The pressure is varied for Ge6Te3Se2S (C2/m). The aim is a lattice parameter c of 6.9177 Å, with a tolerance of 0.0030 Å. VASP 6.6.1 computes each run with PBEsol. Only the following settings can be computed: 0, 0.5, 1 and 1.5 GPa.

At 1.5 GPa, the first run yields 6.9013 Å.

The value so far is too low. We know that pressure usually shortens the lattice parameters. The next setting is therefore 1 GPa. It gives 6.9196 Å. The target of 6.9177 Å is met within the tolerance. The search stops here.